Which biaxial strain in the (110) plane gives BeO (zinc blende) the wanted volume per atom

I looked for the biaxial strain in the (110) plane that brings the volume per atom of BeO (zinc blende) to 7.057 Å³, within 0.020 Å³, using PBEsol in Quantum ESPRESSO and trying one setting after another. I should add that I can only run the calculations at -1, 0, +1 and +2 % and at nothing in between.

The first setting was 0 %, with a result of 6.822 Å³. Since the value was too low and stretching a crystal usually gives it more volume, the sensible next step was +2 %. It gave 7.043 Å³. Since this lies within the tolerance, the search was complete after two runs.